**Matching a required maximum zone-centre phonon frequency without LO shift within crystals of space group Amm2 that contain phosphorus**

I am looking for a crystal among 10 crystals of space group Amm2 that contain phosphorus whose maximum zone-centre phonon frequency without LO shift is 275.7 cm⁻¹, give or take 10.0 cm⁻¹. Each candidate is calculated separately with PET-OMat-S in UPET 0.3.1. For each candidate, the volume per atom is known from earlier calculations:

| candidate | volume per atom (Å³) |
|---|---|
| Ti3Mn3InP | 14.112 |
| K6SbPTe8 | 39.704 |
| SiPN3 | 11.025 |
| Na2Ta2P3Cl3 | 20.732 |
| Al2B2AsP3 | 16.644 |
| In8As5P3 | 28.409 |
| Mg6SnP | 22.252 |
| Hf3CoNi2P3 | 13.947 |
| Al4AsP3 | 21.503 |
| In4SbAs2P | 30.537 |

Earlier results for crystals of space group Amm2 that contain phosphorus show that those with a larger volume per atom mostly have a lower maximum zone-centre phonon frequency without LO shift. This relation guides the choice among the candidates.

First run: Mg6SnP, giving 305.0 cm⁻¹.

That is too high, so the next candidate should have a larger volume per atom. I chose In8As5P3, whose volume per atom is 28.409 Å³. It gives 300.3 cm⁻¹.

The value lies above the target, which points to a larger volume per atom. The next candidate is In4SbAs2P, with 30.537 Å³, and it yields 271.5 cm⁻¹.

This crystal meets the criterion, so I stopped after three runs.